Using the unnamed code at the r2SCAN level, we calculate the minimum direct gap of 9 crystals of space group Pmma that contain oxygen one at a time until a value of 1.737 eV, within 0.080 eV, is found. For each candidate, the formation energy is already available from earlier calculations and is reported below.

\begin{tabular}{lr}
\hline
candidate & formation energy (eV/atom) \\
\hline
WMoO6 & -2.110 \\
LaHfNO2 & -2.993 \\
ZrTiO4 & -3.489 \\
ZnCdSnO4 & -1.615 \\
HfSnO4 & -2.580 \\
LaZrNO2 & -2.920 \\
WTeO6 & -1.533 \\
ZnCdPbO4 & -1.265 \\
LaTiNO2 & -2.969 \\
\hline
\end{tabular}

Earlier results for crystals of space group Pmma that contain oxygen indicate that those with a higher formation energy mostly have a smaller minimum direct gap, and this trend guides the choice of candidates.

The first candidate, WMoO6, gives a minimum direct gap of 0.511 eV.

The result is below the target, so LaHfNO2, with a lower formation energy of -2.993 eV/atom, is calculated next and gives 1.696 eV.

Agreement with 1.737 eV is achieved within the tolerance, identifying this crystal as the one sought.